Selecting from crystals that contain nitrogen by shear modulus

Which of 17 crystals that contain nitrogen has a shear modulus of 33.30 GPa, within 6.00 GPa? We calculated the shear modulus with LDA in VASP 6.6.1, one candidate at a time.

Earlier calculations give the formation energy of every candidate. These values are listed below.

| candidate | formation energy (eV/atom) |
|---|---|
| ZrMoCN (P3m1) | −0.930 |
| ZrTiN2 (P4/mmm) | −2.099 |
| YScGaInN4 (P2/m) | −1.085 |
| Ti4C3N (Pm-3m) | −1.265 |
| Y3InN4 (R-3m) | −1.589 |
| Al4PN3 (P-43m) | −1.164 |
| Al2GaIn3N6 (P31m) | −0.714 |
| YSc2AlN4 (R3m) | −1.972 |
| Ta2WN3 (R32) | −1.231 |
| Sc2AlInN4 (Pmmm) | −1.453 |
| Sn3N4 (P6_3/m) | 0.024 |
| InN (rock salt) | −0.038 |
| Sc8AlInN10 (P2/m) | −1.978 |
| YScIn2N4 (P2/m) | −1.088 |
| ScAlInN3 (P3m1) | −1.216 |
| Al5GaN6 (P31m) | −1.586 |
| YScAl2N4 (P2/m) | −1.737 |

Among crystals that contain nitrogen, a higher formation energy mostly goes with a lower shear modulus, according to earlier results. This trend guided the search. We began with Al2GaIn3N6, which gives 77.29 GPa. The value is too high. The next candidate, InN, has a higher formation energy of −0.038 eV/atom and gives 109.01 GPa. The result for InN runs against the expected trend. So the formation energy does not fully determine the outcome. To lower the result, we chose Sn3N4, whose formation energy is higher (0.024 eV/atom). This gives 31.95 GPa. Its value matches 33.30 GPa within the tolerance, so this crystal is the one we looked for.